## Adjusting biaxial strain in the (10-10) plane in Si4SnC5 (R3m) until the volume per atom matches the target

Goal: a volume per atom of 11.8 Å³ for Si4SnC5 (R3m), within 0.1 Å³, by tuning the biaxial strain in the (10-10) plane. Calculations: PET-OMAD-S in UPET. For this, I am restricted to runs at -1.2, 0, +1.2 and +2.4 %.

The first run, at 0 %, gives 11.4 Å³. So far the result is too low. I know that stretching a crystal usually gives it more volume, so the next setting to try was +2.4 %. It gave 11.8 Å³. Close enough to 11.8 Å³. Search done.